We sought, among 10 crystals of space group C2, a crystal with a band gap of 3.5 eV to within 0.2 eV. Candidates were calculated one after another with PBE using the unnamed code. As a starting point, the table below lists the formation energy of each candidate as obtained in earlier calculations.

```
candidate	formation energy (eV/atom)
ScInSi2O7	-2.6846
Mg2Zn3CdO6	-1.7315
Ga4FeAgSe8	-0.4414
Si4Se7S	-0.4496
GaB6As	0.0263
ZnHg2S3	-0.3180
Nb2S5	-0.7009
ScGaSi2O7	-2.7055
ScInN2	-0.7308
B3BiO6	-2.1435
```

Among crystals of space group C2, a higher formation energy has mostly been found together with a smaller band gap in earlier results, and the selection of candidates was guided accordingly.

The first candidate, Si4Se7S, gives a band gap of 2.4 eV. With the value below the target, the search moved to ScInN2, a crystal with a lower formation energy (-0.7308 eV/atom), which gives 1.7 eV. Contrary to the rule of thumb, the result for ScInN2 moved away from the target, indicating that the formation energy is not the only factor. As the result falls short of the target, we turned to a crystal with a lower formation energy, namely Mg2Zn3CdO6 (-1.7315 eV/atom), which yields 1.1 eV. The result for Mg2Zn3CdO6 runs counter to the rule of thumb, and the formation energy therefore cannot be the only consideration. Since the result is too low, ScInSi2O7, whose formation energy is lower at -2.6846 eV/atom, was calculated next, giving 3.5 eV. With the tolerance met, this crystal is identified as the one sought.